**Finding a target longitudinal speed of sound among crystals that contain nitrogen**

This search goes through 9 crystals that contain nitrogen until one reaches a longitudinal speed of sound of 7.19 km/s within 0.20 km/s. Calculations use optB86b-vdW in VASP 6.6.1, one candidate at a time.

For all candidates, the mean atomic mass is known in advance:

| candidate | mean atomic mass (u) |
|---|---|
| AlN (zinc blende) | 20.5 |
| InN (zinc blende) | 64.4 |
| ScN (zinc blende) | 29.5 |
| Sc2AlN3 (P-3m1) | 26.5 |
| GaN (zinc blende) | 41.9 |
| Sc2InN3 (P-3m1) | 41.1 |
| Al4PN3 (P-43m) | 22.6 |
| YScN2 (P4/mmm) | 40.5 |
| In4PN3 (P-43m) | 66.5 |

For crystals that contain nitrogen, earlier results link a higher mean atomic mass to a lower longitudinal speed of sound in most cases. This trend guides which candidate is tried next.

Starting with YScN2, we obtain a longitudinal speed of sound of 8.45 km/s. Since the value is too high, we choose GaN, whose mean atomic mass is higher at 41.9 u. The result is 7.29 km/s. The search therefore ends here, with this crystal as the one sought.